Among 8 crystals of four elements, we seek one with an effective electron mass of 0.235 mₑ within 0.020 mₑ. The calculations use LDA as implemented in GPAW 26.7.0, one candidate at a time. Before computing these properties, we relaxed each structure with rVV10. Previous calculations provide the band gap for all candidates. The table below collects them.

\begin{tabular}{lrr}
\hline
candidate & structure & band gap (eV) \\
\hline
H4CN2O & P2\_12\_12 & 5.0 \\
Sn4TeSeS2 & Pm & 0.5 \\
Ge3SnSe2S2 & Pm & 0.9 \\
Mo4Te3Se4S & Pm & 0.6 \\
Al2B2P3N & P-6m2 & 0.9 \\
GeSnBi4S8 & C2/m & 0.5 \\
TiSnPb2O6 & P4mm & 1.0 \\
Pb4TeSeS2 & Pm & 0.3 \\
\hline
\end{tabular}

Previous results on crystals of four elements indicate that the effective electron mass is mostly larger where the band gap is larger. The search relies on this trend. The search begins with Mo4Te3Se4S. Its effective electron mass is 0.677 mₑ. The result is too high. We therefore pick a crystal with a smaller band gap: Pb4TeSeS2, at 0.3 eV. It gives 0.236 mₑ. The search is complete after two runs, as this crystal meets the target within the tolerance.